## Finding a match for a given elastic constant C12 in crystals of space group Pm-3m

There are 12 crystals of space group Pm-3m. We need one with an elastic constant C12 of 100.31 GPa within 4.00 GPa. Each candidate is run separately with PBEsol in VASP 6.6.1. The table lists the mean nearest-neighbour distance for each candidate, from earlier calculations.

| candidate | mean nearest-neighbour distance (Å) |
|---|---|
| Cr4C3N | 2.02 |
| Sc3AlC | 2.42 |
| Ba3GeSe4 | 3.20 |
| Ta3WC4 | 2.21 |
| Ti3CdC | 2.27 |
| MgSc3C | 2.48 |
| Sc3GaC | 2.40 |
| Sc3InC | 2.44 |
| Sc4CN3 | 2.26 |
| Mn3PdN | 2.09 |
| Sc3TlC | 2.44 |
| Sr4Te3Se | 3.26 |

For crystals of space group Pm-3m, earlier results show a trend: those with a larger mean nearest-neighbour distance mostly have a lower elastic constant C12. The search uses this. First candidate: Sc3TlC. Its elastic constant C12 is 42.42 GPa. The result is below target. We move to a smaller mean nearest-neighbour distance and pick Cr4C3N (2.02 Å). Result: 130.04 GPa. The last two results, on a straight line, point to a mean nearest-neighbour distance of about 2.16 Å. Ta3WC4 (2.21 Å) is nearest and gives 118.39 GPa. Too high, so we look for a larger mean nearest-neighbour distance. Sc3GaC has 2.40 Å. It gives 37.53 GPa. A straight line through the last two results puts the target at a mean nearest-neighbour distance of about 2.25 Å. Of those left, Sc4CN3 comes nearest (2.26 Å). It gives 103.53 GPa. This crystal fits the target 100.31 GPa. The search ends here, after five runs.